### Finding the biaxial strain in the (100) plane that gives W2Se3S (Cm) a chosen band gap

At which biaxial strain in the (100) plane does the band gap of W2Se3S (Cm) come to 1.280 eV, within 0.030 eV? The following runs with r2SCAN+rVV10 in VASP settle this. The workflow can run calculations only at -3, -1.5, 0, +1.5 and +3 %.

At 0 %, the first calculation gives 1.128 eV. The value is too low. With only one run we cannot tell the direction, so we try +3 % next and get 0.678 eV. Drawing a straight line through the last two results, we expect the target near -1.0 %. We run the closest available setting, -1.5 %, and get 1.207 eV. We moved in the right direction but are not there yet. Going further, to -3 %, gives 1.292 eV. Since this is close enough to 1.280 eV, within the tolerance, no further runs are needed. The search took four runs in total. Interpolating between the runs, the value would be exactly 1.280 eV at about -2.79 %.